We look for a crystal with a work function of 4.59 eV, within 0.07 eV, among 12 films that contain tellurium. Candidates are calculated one at a time with PBEsol, using the unnamed plane-wave code. Previous calculations provide the mean nearest-neighbour distance for all candidates, summarised here.

| candidate | crystal structure | film | mean nearest-neighbour distance (Å) |
|---|---|---|---|
| YbTe(001) | rock salt | 6.2 Å | 3.06 |
| Nb2Te3(100) | C2/m | 18.6 Å | 2.76 |
| NbTe2(010) | C2/m | 7.2 Å | 2.64 |
| PtTe(10-10) | NiAs type | 7.3 Å | 2.74 |
| LaBiTe2O(110) | P4/nmm | 6.4 Å | 2.68 |
| YbPbTe2(001) | – | 12 Å, Pb at the surface | 3.08 |
| PdTe2(11-20) | CdI2 type | 6.1 Å | 2.62 |
| ThBaTe4(110) | C2/m | 17.1 Å | 3.09 |
| RuTeSe(010) | Pmn2_1 | 12.3 Å | 2.47 |
| La3PTe2(110) | I4/mmm | 12.7 Å | 2.94 |
| Te11Se(001) | C2 | 17.7 Å | 2.87 |
| Tl5Bi3Sb2Te10(11-20) | – | 11 Å, Sb at the surface | 3.07 |

For films that contain tellurium, earlier results indicate that the work function is mostly smaller where the mean nearest-neighbour distance is larger. The choice of candidates follows this trend. A first calculation for RuTeSe(010) gives a work function of 4.68 eV. The result is above the target. We therefore move to a crystal with a larger mean nearest-neighbour distance, namely PdTe2(11-20) (2.62 Å), which gives 4.89 eV. Contrary to the rule of thumb, PdTe2(11-20) moved the result further from the target. This shows that the mean nearest-neighbour distance is not all that matters. We continue. Since the value is too high, the next choice is PtTe(10-10), with a larger mean nearest-neighbour distance of 2.74 Å. The result is 4.57 eV. With this result, the search for a crystal near 4.59 eV is complete.